## Crystals of space group C2 that contain oxygen with a target bulk modulus: a computational search

To identify which of 11 crystals of space group C2 that contain oxygen has a bulk modulus of 78.5 GPa within 5.0 GPa, we compute the bulk modulus of individual candidates sequentially with MACE-MPA-0 in MACE.

Earlier calculations provide the formation energy for every candidate, as summarised in the following table.

| candidate | formation energy (eV/atom) |
|---|---|
| Na2AlGaSi4O12 | −2.75 |
| ScAlSi2O7 | −3.16 |
| LuInSi2O7 | −2.93 |
| Li4ZrTiO6 | −2.79 |
| ScGaSi2O7 | −2.89 |
| Na2BiSbO4 | −1.59 |
| ScInSi2O7 | −2.86 |
| Zr2GeO6 | −2.75 |
| LaY2ScSi4O14 | −3.35 |
| ZrTiGe4O12 | −2.31 |
| LuSc5Ta2O14 | −3.47 |

Within crystals of space group C2 that contain oxygen, a higher formation energy has mostly been found together with a lower bulk modulus in previous results, and this observation informs which candidate is examined next.

For the first candidate, ScAlSi2O7, the calculation yields 166.8 GPa.

The result being too high, the search proceeds to ZrTiGe4O12, whose formation energy of −2.31 eV/atom is higher. It returns 79.0 GPa.

Accordingly, this is the crystal in question, and the search ends here.